# A search among films that contain selenium for a target minimum direct gap

The aim is to identify which of 15 films that contain selenium has a minimum direct gap of 1.17 eV, to within 0.07 eV. The minimum direct gap is calculated with PBE in GPAW 26.7.0, one candidate at a time. Earlier calculations provide the mean nearest-neighbour distance for every candidate. These values are collected below.

```
candidate        crystal structure                    film  mean nearest-neighbour distance (Å)
Si5Se2O8(001)                    –  9 Å, Se at the surface                                 1.70
Pb2SeS(100)                   Pmmn                   8.6 Å                                 2.78
ZrHfSe4(010)                P2_1/m                   7.9 Å                                 2.57
GaTlTeSe(100)               P4/mbm                   4.2 Å                                 2.72
ZnHgSeS(11-20)                P3m1                   6.2 Å                                 2.39
Cd2TeSe(10-10)                   –  8 Å, Te at the surface                                 2.69
Bi2Se3(100)                   Pnma                  11.7 Å                                 2.78
CdSe(10-10)               wurtzite                   7.6 Å                                 2.60
MgZnSeS(11-20)                P3m1                   4.1 Å                                 2.33
SnPbTeSe(11-20)                R3m                   8.9 Å                                 2.87
Cs2Se3(100)                 Cmc2_1                   8.1 Å                                 2.87
Te5Se(100)                      C2                   5.8 Å                                 2.96
LiGaSe2(11-20)                 R3m                   8.1 Å                                 2.39
ZnSe2(110)                    Pa-3                   4.5 Å                                 2.43
Zn4TeSeS2(010)                  Cm                   4.0 Å                                 2.33
```

Among films that contain selenium, a larger mean nearest-neighbour distance has generally been found to accompany a smaller minimum direct gap in earlier results. The selection of candidates is guided accordingly. The calculation for ZrHfSe4(010), taken first, gives 0.78 eV. The result is below the target, which points to a crystal with a smaller mean nearest-neighbour distance. For ZnHgSeS(11-20), with a mean nearest-neighbour distance of 2.39 Å, the value obtained is 1.63 eV. Drawing a straight line through the two most recent results, the target corresponds to a mean nearest-neighbour distance of roughly 2.49 Å. Among the candidates left, ZnSe2(110), with 2.43 Å, lies closest, and its calculation gives 1.21 eV. The result matches the target of 1.17 eV within the tolerance, so this crystal is identified as the one sought.